**Dependence of the in-plane stress of Sr2HfTiO6 (Fm-3m) on biaxial strain in the (001) plane**

We sought the biaxial strain in the (001) plane at which the in-plane stress of Sr2HfTiO6 (Fm-3m) reaches −8.897 GPa within 0.800 GPa, using PBEsol calculations in Quantum ESPRESSO. Calculations are available only at the following settings: -2, -1, +1 and +2 %.

At −1 %, the calculation gives −4.206 GPa.

It is known that more stretching needs more tensile stress. As the value so far was too high, the search moved to −2 %, where the result was −8.898 GPa.

This lies within the tolerance of the target value, and the search therefore stops here.